The question was which of 15 crystals of four elements came to an effective electron mass of 0.49 mₑ, within 0.05 mₑ. Candidates were calculated one after the other with PBE in CP2K 2026.2. The calculations started from structures already relaxed with PBEsol.

Earlier calculations had given the band gap for every candidate. These values are listed below.

```
candidate    structure  band gap (eV)
Ca2TiMnO6        Fm-3m           1.05
La4HfTi3O14       R-3m           3.00
AlGaIn6N8         P3m1           0.37
Zr3SnO4F6        Fm-3m           2.17
Li2TaNbO6         P4/m           2.06
Hf2SiGeO8         Pmmm           1.57
Sc2FeBiO6           Cm           1.28
Sr2Li2TeC       Pmn2_1           0.71
GaCuSeS             Cc           0.52
KLaC2O6           C2/m           4.35
Pt2GeCO2            Pc           0.65
HfFe2MoSb2         R3m           0.39
ZrSnPb2O6        Fm-3m           2.45
AlIn2SbP2         Imm2           0.35
MgSnPbS3          I4mm           0.46
```

The next candidate was chosen using earlier results for crystals of four elements, in which a larger band gap mostly came with a larger effective electron mass.

Started with Sc2FeBiO6, which gave 5.09 mₑ. Too high, so a crystal with a smaller band gap was taken next: AlIn2SbP2 (band gap 0.35 eV). It gave 0.06 mₑ. A straight line through the last two results put the target at a band gap of about 0.43 eV. Of those left, MgSnPbS3 came nearest (0.46 eV) and gave 0.28 mₑ. Too low, so a crystal with a larger band gap was taken next: Pt2GeCO2 (band gap 0.65 eV). It gave 0.41 mₑ. To bring the value up toward the target, a larger band gap was tried: Sr2Li2TeC, at 0.71 eV, which gave 0.22 mₑ. Against the rule of thumb, the value for Sr2Li2TeC moved further from the target. So the band gap was not the only factor, and the search continued. To bring the value up toward the target, a larger band gap was tried: Ca2TiMnO6, at 1.05 eV, which gave 0.52 mₑ. Its result lay within the tolerance, so this was the crystal looked for. The search ended after six runs.